The question here is which of 10 crystals of space group P-43m has a bulk modulus of 57 GPa, within 4 GPa. The bulk modulus is calculated with PBEsol+D3(BJ) in SIESTA 5.4.2, for one candidate at a time.

Earlier calculations provide the volume per atom for every candidate, as collected below.

```json
[
  {"candidate": "GaIn3P4", "volume per atom (Å³)": 23.8},
  {"candidate": "Zn4SeS3", "volume per atom (Å³)": 19.9},
  {"candidate": "Mg3CdS4", "volume per atom (Å³)": 22.9},
  {"candidate": "MgZn3O4", "volume per atom (Å³)": 11.6},
  {"candidate": "Mg3ZnO4", "volume per atom (Å³)": 11.9},
  {"candidate": "Zn4Te3Se", "volume per atom (Å³)": 26.5},
  {"candidate": "MgCd3S4", "volume per atom (Å³)": 23.9},
  {"candidate": "In3BP4", "volume per atom (Å³)": 21.0},
  {"candidate": "Na5Li3Te4", "volume per atom (Å³)": 27.0},
  {"candidate": "Cs4SeS4", "volume per atom (Å³)": 34.9}
]
```

Earlier results for crystals of space group P-43m show that those with a larger volume per atom mostly have a lower bulk modulus. This guides the choice among the candidates.

Taking Mg3ZnO4 as the first candidate, we obtain a bulk modulus of 132 GPa. Since the result exceeds the target, we turn to a larger volume per atom and take Zn4Te3Se, with 26.5 Å³, which gives 55 GPa. With this value inside the tolerance, the crystal in question has been found.